**Which of the crystals that contain niobium has the wanted Young's modulus**

Target: a Young's modulus of 239 GPa, within 8 GPa. Candidates: 12 crystals that contain niobium. Each is calculated in turn with SevenNet-l3i5, using SevenNet 0.13.0. Known volumes per atom of the candidates, from earlier calculations:

```
candidate               volume per atom (Å³)
K6TaNbO16 (C2)                        16.081
ZrTi2Nb3N6 (P3m1)                     10.772
Ti3NbN4 (Pm-3m)                       10.008
NbCo3Cu3Os (P-4m2)                    12.422
Ba3Nb2SnO9 (Cmmm)                     14.572
Ba2SrNb3O9 (P4/mmm)                   14.126
Nb4Ni3P8 (P-4m2)                      13.811
Li2TaNbGe2O10 (P2_1/m)                12.728
Hf7NbC4 (R3m)                         16.482
Nb2Al3C4 (P6_3/mmc)                   11.401
TaNbSiC (R3m)                         14.083
Nb7CrN8 (P-3m1)                       10.882
```

Guide: among crystals that contain niobium, earlier results link a larger volume per atom with a lower Young's modulus in most cases.

1. First candidate: Ba2SrNb3O9, with 194 GPa.
2. Since the value is too low, the next candidate has a smaller volume per atom: Li2TaNbGe2O10, with 12.728 Å³. Result: 117 GPa.
3. Li2TaNbGe2O10 does not follow the guide, as its result moved away from the target. So more than volume per atom matters, and the search continues. To raise the result, the next crystal has a smaller volume per atom: Ti3NbN4, 10.008 Å³, giving 323 GPa.
4. A linear estimate puts the target at a volume per atom of about 11.117 Å³. Nb7CrN8, at 10.882 Å³, is the nearest remaining candidate and gives 332 GPa.
5. Nb7CrN8 moved the result away from the target, against the rule of thumb. So volume per atom is not all that counts. The search continues. To lower the result, the next crystal has a larger volume per atom: NbCo3Cu3Os, 12.422 Å³, giving 119 GPa.
6. The last two results give a linear estimate of about 11.554 Å³ for the volume per atom. Among the rest, Nb2Al3C4 (11.401 Å³) is nearest. It gives 241 GPa.

This matches the target of 239 GPa, so this crystal is the one sought. The search ends after six runs.